At what thickness of a film with (110) faces does the surface energy of AlIr (CsCl type) reach 2.23 J/m², to within 0.02 J/m²? We answer this with calculations using PBEsol in GPAW 26.7.0. The calculations can be carried out only at the following settings: 4.2, 6.3, 8.5 and 10.6 Å.

At 10.6 Å the calculation gives 2.10 J/m².

With the first run made at a limit of the range and its value too low, settings on only one side are left for consideration. 8.5 Å is selected next. The result is 2.15 J/m².

The last step went the right way but not far enough, so we go further, to 6.3 Å. This gives 2.22 J/m².

This lies within the tolerance, so we are finished after three runs.